Problem: find the biaxial strain in the (0001) plane for which the strain normal to the plane of WS2 (P6_3/mmc) is -0.5 %, within 0.1 %. Method: calculations with optB86b-vdW, carried out in VASP. Calculations can only be carried out at the following settings: -2.4, -1.2, +1.2 and +2.4 %.

Starting at -2.4 %, we obtain 1.1 %. The value so far is too high. Since a crystal that is stretched in a plane usually gets thinner across it, the next setting to try is +1.2 %, which gives -0.5 %. This is within the tolerance of the target, so the search ends here.